In this protocol the pressure is varied until the mean nearest-neighbour distance of TiO2 (P4_2/mnm), calculated with PET-OMat-S in UPET 0.3.1, matches 1.940 Å within 0.001 Å. Runs are available at 0, 3, 6 and 12 GPa and at no other setting.

A first calculation at 0 GPa gives a value of 1.962 Å. As the current result is too high and pressure usually brings the atoms closer together, the search continues on the side this indicates, with 3 GPa. That run gives 1.957 Å.

A straight line through the last two runs reaches the target at about 13.2 GPa. The nearest available setting is 12 GPa, and there the calculation gives 1.941 Å. That is close enough to the target, so the search stops at this point, having taken three runs.